**Search among crystals that contain carbon for a given Fermi velocity**

This search covers 8 crystals that contain carbon, and the aim is a Fermi velocity of 4.87 ×10⁵ m/s within 0.08 ×10⁵ m/s. Candidates are calculated one by one with AM05 in ABINIT 10.8.3. All calculations start from structures previously relaxed with PBE.

The table below lists the mean atomic mass, already known, for each candidate.

| candidate | mean atomic mass (u) |
|---|---|
| NbCrC2 (P-6m2) | 42 |
| ZrNbC2 (P-6m2) | 52 |
| TaSiC2 (P3m1) | 58 |
| SiC (rock salt) | 20 |
| TiNbC2 (P-6m2) | 41 |
| NbSiC2 (P3m1) | 36 |
| SiC (Pmma) | 20 |
| HfNbC2 (P-6m2) | 74 |

Guiding the choice is a trend seen in earlier results for crystals that contain carbon, where a higher mean atomic mass mostly goes with a lower Fermi velocity.

Starting with HfNbC2, the calculation gives 2.98 ×10⁵ m/s. Too low. Next comes ZrNbC2, whose mean atomic mass is lower, at 52 u, and its result is 2.92 ×10⁵ m/s. This does not follow the rule of thumb: ZrNbC2 lies further from the target than before, so more than the mean atomic mass is involved. The search continues. With the result too low, NbSiC2 is chosen for its lower mean atomic mass of 36 u. It yields 3.00 ×10⁵ m/s. This is too low, so a crystal with a lower mean atomic mass is next: SiC (rock salt), with 20 u. It gives 4.92 ×10⁵ m/s. That value lies close enough to 4.87 ×10⁵ m/s, and this crystal ends the search after four runs.